## Which of the films with (10-11) faces reaches a given minimum direct gap

Which of 13 films with (10-11) faces has a minimum direct gap of 2.6 eV, within 0.1 eV? This is answered by calculating the minimum direct gap of one candidate at a time, with PBEsol in the unnamed code.

Previous calculations provide the mean nearest-neighbour distance of each candidate. They are summarised in the table below.

| candidate | crystal structure | film | mean nearest-neighbour distance (Å) |
|---|---|---|---|
| BaCd2As2(10-11) | P-3m1 | 13.9 Å | 2.78 |
| In2O3(10-11) | R-3c | 9.1 Å | 2.07 |
| Sc6TeO12(10-11) | R-3 | 11.8 Å | 1.96 |
| MgZn2N2(10-11) | P-3m1 | 12.8 Å | 2.06 |
| GeBi2Te2Se2(10-11) | R-3m | 3.6 Å | 2.76 |
| ZrGe2O6(10-11) | P-31m | 12.4 Å | 1.88 |
| CaSnO3(10-11) | R-3 | 4.5 Å | 2.11 |
| KSbO3(10-11) | R-3 | 18.2 Å | 2.10 |
| TeSe2(10-11) | – | 10 Å, Se at the surface | 2.47 |
| CaMg2Sb2(10-11) | P-3m1 | 17.7 Å | 2.87 |
| Ca2SF2(10-11) | P-3m1 | 9.0 Å | 2.29 |
| TeS2(10-11) | – | 10 Å, S at the surface | 2.22 |
| Mg3P2(10-11) | P-3m1 | 12.5 Å | 2.51 |

Among films with (10-11) faces, earlier results suggest that the minimum direct gap mostly falls as the mean nearest-neighbour distance rises. The search uses this to choose the next candidate.

The search begins with BaCd2As2(10-11), which gives 0.4 eV. That is below the target. The next candidate therefore has a smaller mean nearest-neighbour distance: CaSnO3(10-11), at 2.11 Å, which gives 2.6 eV. With this result the search is complete. It took two runs in total.